I looked for a mean nearest-neighbour distance of 2.469 Å, within 0.020 Å, among 11 crystals of space group I-42d. Each candidate was calculated in turn, using AM05 in SIESTA 5.4.2.

The table lists the mean atomic mass of each candidate. These values were known beforehand.

```
candidate  mean atomic mass (u)
GeSnAs2                    85.3
NaGaTe2                    87.0
AlCuS2                     38.7
GaCuS2                     49.3
CuInS2                     60.6
ZnSnSb2                   106.9
CuBiS2                     84.2
GeSnP2                     63.3
GeSnN2                     54.8
AgInTe2                   119.5
InCuSe2                    84.1
```

Earlier results for crystals of space group I-42d show that those with a higher mean atomic mass mostly have a larger mean nearest-neighbour distance. I used that to pick the next candidate.

1. NaGaTe2 came first, with a result of 2.762 Å.
2. The value was too high, so the next candidate needed a lower mean atomic mass. GeSnN2 has 54.8 u. Its result was 2.060 Å.
3. The value was too low, so the next candidate needed a higher mean atomic mass. GeSnAs2 has 85.3 u. Its result was 2.581 Å.
4. From the last two results, a linear estimate suggests a mean atomic mass of about 78.7 u. So I ran InCuSe2, whose mean atomic mass of 84.1 u is closest. That gave 2.483 Å.

This one fits, so I stopped here.